**Which of the crystals of space group P2/m has the wanted density**

Search over 12 crystals of space group P2/m for a density of 3.92 g/cm³, within 0.40 g/cm³. Method: PBEsol. Program: VASP. One candidate per run. The mean atomic mass of each candidate is already known:

| candidate | mean atomic mass (u) |
|---|---|
| FeNiPt2 | 126.2 |
| NaLaZn4P4 | 54.7 |
| NiAu3Sn4 | 140.6 |
| NiMo | 77.3 |
| AlSbP2F2 | 41.4 |
| Fe3CoNiPt3 | 108.8 |
| HfCd4SnO8 | 62.5 |
| ZrHf2C3 | 80.7 |
| La2Fe3Ru3Si4 | 71.7 |
| Co2PtRh | 104.0 |
| Mg4TeSeS2 | 46.0 |
| InAu3Sb | 165.5 |

The choice follows a trend seen in earlier results for crystals of space group P2/m. There, a higher mean atomic mass mostly means a higher density.

The search starts with NiMo. The result is 9.99 g/cm³. Too high, so the search moves to a lower mean atomic mass. AlSbP2F2 has 41.4 u and gives 3.69 g/cm³. That matches 3.92 g/cm³. Search done after two runs.